## Progress report: searching silicon vacancies for a chosen defect formation energy

We are looking for a crystal among 9 silicon vacancies whose defect formation energy is 2.95 eV, to within 0.08 eV. Each candidate is calculated with LDA in CP2K 2026.2, one after the other.

Below are the values of maximum shift of a host atom for all candidates, as obtained in earlier calculations.

```
candidate	crystal structure	defect	max. shift of a host atom (Å)
Si7Ge3	C2	Si vacancy (site 3 of 4), cell of 39 atoms	0.35
Si7Ge	R3m	Si vacancy (site 2 of 7), cell of 31 atoms	0.81
Si5Ge2SnC4	Cm	Si vacancy (site 2 of 5), cell of 23 atoms	1.86
Si3C	R-3m	Si vacancy (next to 3 C), cell of 31 atoms	0.23
CoNi3Si8	Pm-3m	Si vacancy, cell of 23 atoms	0.08
SiGeSn	P3m1	Si vacancy (next to 3 Si and 1 Sn), cell of 23 atoms	1.97
Si14GeSn	P-42m	Si vacancy (site 5 of 5), cell of 31 atoms	0.16
Si2Ge	C2/m	Si vacancy (next to 2 Ge and 2 Si), −3% biaxial strain in the (001) plane, cell of 35 atoms	0.56
Si3Sn	P-4m2	Si vacancy (next to 2 Si and 2 Sn), cell of 31 atoms	1.94
```

For silicon vacancies, previous results suggest that the maximum shift of a host atom and the defect formation energy tend to move in opposite directions: a larger maximum shift of a host atom mostly means a lower defect formation energy. The search makes use of this.

We started with the Si vacancy in SiGeSn, which gives 1.62 eV.

This falls short of the target. A candidate with a smaller maximum shift of a host atom is needed, and the Si vacancy in Si2Ge, with a maximum shift of a host atom of 0.56 Å, gives 2.80 eV.

From a linear estimate through the last two points, the target corresponds to a maximum shift of a host atom near 0.38 Å. The closest candidate left is the Si vacancy in Si7Ge3, at 0.35 Å, which yields 3.40 eV.

The search has ended without a match. Taken together, the results so far and the rule that guided the search place the wanted crystal at maximum shift of a host atom between 0.35 Å and 0.56 Å, but none of the untried candidates falls in that range. The nearest result came from the Si vacancy in Si2Ge, at 2.80 eV.